The aim is to find the biaxial strain in the (100) plane at which AlGa7As8 (Cm) has a band gap of 0.50 eV, to within 0.02 eV. I use PBE in SIESTA. The settings I can compute are limited to -2, -1, 0 and +1 %.

I start at -1 % and obtain 0.45 eV. The value falls short of the target. With only one run I cannot tell which way to go, so I try +1 %, which gives 0.20 eV. Since the last step went the wrong way, the next run is at -2 %. The result is 0.51 eV. That is within the tolerance, so the search ends here. Exactly 0.50 eV would lie at roughly -1.83 %, interpolating between runs.